# A crystal with a prescribed density from among crystals that contain cobalt

The question here is which of 9 crystals that contain cobalt has a density of 9.0 g/cm³, to within 0.1 g/cm³. I calculated the density of the candidates one after another with MACE-MPA-0, using MACE.

The candidates and their known mean atomic masses are shown in the table below.

```
candidate  structure  mean atomic mass (u)
CoNiCu2         Pmm2                    61
AlCoMo6         Pm-3                    83
AlCo3          Fm-3m                    51
ErCoCuB2       I-4m2                    62
MnCoPd          P3m1                    73
Co3PtRh          R3m                    95
TiAlCoCu        Pmmm                    49
FeCo6Pt       P4/mmm                    76
Cr3Co3Ge2      P-6m2                    60
```

For crystals that contain cobalt, previous results indicate that the density is mostly higher when the mean atomic mass is higher. This guided my selection.

The search opened with FeCo6Pt, which yielded 10.7 g/cm³.

Since the result is above the target, the next candidate was CoNiCu2, with a lower mean atomic mass of 61 u. This gave 8.9 g/cm³.

This matches the target of 9.0 g/cm³ within the tolerance, so the search ended here after two runs.